The aim is to find which of 13 crystals that contain gallium has a band gap of 4.569 eV, within 0.200 eV. The band gap is calculated for one candidate at a time with r2SCAN+rVV10 in VASP. Before these calculations, the structures were relaxed with a different method, LDA.

The mean atomic mass is already known for each candidate and is listed in the table below.

| candidate | structure | mean atomic mass (u) |
|---|---|---|
| AlGa3P4 | Cm | 45 |
| ScAl2GaO6 | R3 | 26 |
| Sc2AlGaO6 | R3 | 28 |
| Ga3AlN4 | Cm | 37 |
| Ga5CdP4 | R3m | 58 |
| La2GaCdAg4 | R-3m | 111 |
| GaAlAs2 | R3m | 62 |
| La2GaAg4Pb | R-3m | 123 |
| GaGeSbSe4 | I-4m2 | 83 |
| AlGa4As3P2 | R3m | 59 |
| MnCrGa2 | Heusler | 62 |
| GaIn3P4 | P-43m | 67 |
| GaSi | zinc blende | 49 |

Among crystals that contain gallium, a higher mean atomic mass has mostly come with a smaller band gap in earlier results. The search used this to decide which candidate to try. Starting with AlGa3P4, the calculated band gap is 1.723 eV. The value lies below the target. The next candidate, ScAl2GaO6, has a lower mean atomic mass of 26 u and gives 5.443 eV. The last two results give a linear estimate of about 30 u for the mean atomic mass. Among the candidates left, Sc2AlGaO6 is closest with 28 u, and its result is 5.079 eV. The value lies above the target. The next candidate, Ga3AlN4, has a higher mean atomic mass of 37 u and gives 3.023 eV. We stopped after four runs because no untried candidate has a mean atomic mass between 28 u and 37 u. According to the results and the search rule, this is the range where the wanted crystal should lie. Among the computed crystals, Sc2AlGaO6 was closest, at 5.079 eV.